We set out to find which of 11 films with (010) faces has an electron affinity of 4.59 eV, within 0.10 eV, calculating the electron affinity with optB86b-vdW in VASP for one candidate at a time. The structures used here were relaxed beforehand with r2SCAN. Previous calculations provide the band gap for all candidates, which are summarised in the table that follows.

| candidate | crystal structure | film | band gap (eV) |
|---|---|---|---|
| K4HfCS6(010) | Imm2 | 17.0 Å | 1.725 |
| TaInO4(010) | P2/c | 11.6 Å | 3.107 |
| HgP4(010) | P2_1/c | 15.6 Å | 0.509 |
| PbTe(010) | NiAs type | 15.5 Å | 0.433 |
| Si2GeSnC2(010) | Cm | 6.9 Å | 0.231 |
| Cd3SeS2(010) | Imm2 | 6.3 Å | 1.441 |
| CsO(010) | Immm | 12.7 Å | 0.730 |
| Sn2Pb3S5(010) | C2/m | 11.7 Å | 1.198 |
| Ge2SiN4(010) | P2_1/m | 4.5 Å | 0.564 |
| KClO3(010) | P2_1/m | 11.2 Å | 5.135 |
| Na3PN2O6(010) | Imm2 | 15.7 Å | 2.364 |

For films with (010) faces, previous results indicate that the electron affinity tends to be smaller where the band gap is larger, and the choice of the next candidate followed this trend.

For Sn2Pb3S5(010), the first candidate, the electron affinity turned out to be 3.30 eV.

As that fell short of the target, Si2GeSnC2(010) followed, a crystal with a smaller band gap (0.231 eV), and it gave 4.65 eV.

With this result the sought crystal had been found, and no further candidates were examined.